The question is at which share of Si replaced by Sn the lattice parameter a of Si (diamond) comes to 6.57 Å to within 0.06 Å. It is answered by calculations with PET-OMAD-S in UPET 0.3.1. The protocol allows calculations at 0, 37.5, 62.5, 75 and 100 % and at no intermediate or further settings.

An initial run at 75 % returns 6.26 Å. The value falls short of the target, and one run does not show which way to go, so 37.5 % is tried next. It gives 5.85 Å. Wrong direction. A run on the opposite side, at 100 %, returns 6.53 Å. This is within the tolerance, and the search ends.